The pressure at which the lattice parameter c of TaVO5 (Cmcm) reaches 7.04 Å, within 0.01 Å, was determined by calculations with r2SCAN in VASP. Only 0, 2, 4 and 6 GPa are available as settings for these runs.

At 6 GPa, the first run gave 6.95 Å. The run so far gave a value that is too low, and pressure usually shortens the lattice parameters. This points towards 4 GPa, which was run next and gave 6.99 Å.

A straight line through the last two results gives about 1.5 GPa for the target. The nearest available setting is 2 GPa, which gave 7.04 Å. This lies within the tolerance, and the search was stopped after three runs.